The formation energy across crystals that contain lithium and the search for a desired value

The question is which of 11 crystals that contain lithium has a formation energy of -0.556 eV/atom, to within 0.050 eV/atom. The formation energy is calculated for one candidate at a time with UPET at the PET-OMAD-S+D3(BJ) level. Previous calculations provide the mean nearest-neighbour distance for all of the candidates. These values are given below.

```
candidate,mean nearest-neighbour distance (Å)
NaLi2As (Heusler),2.688
LiBr (wurtzite),2.467
LiGaS2 (P-3m1),2.464
LiBr (CsCl type),2.946
NaLi2Sb (Heusler),2.849
LiGaSe2 (P-3m1),2.595
LiCl (wurtzite),2.316
LiBr (zinc blende),2.468
NaLi2Bi (Heusler),2.910
LiBr (rock salt),2.653
LiInCd2Se4 (I-42m),2.518
```

The choice is guided by earlier results for crystals that contain lithium, in which the formation energy is mostly higher where the mean nearest-neighbour distance is larger.

Starting with LiBr (zinc blende), one obtains a formation energy of -1.738 eV/atom.

As the result falls short of the target, the next candidate should have a larger mean nearest-neighbour distance. NaLi2Bi, with 2.910 Å, yields -0.579 eV/atom.

The result agrees with the target of -0.556 eV/atom to within the tolerance, so this crystal is the one required.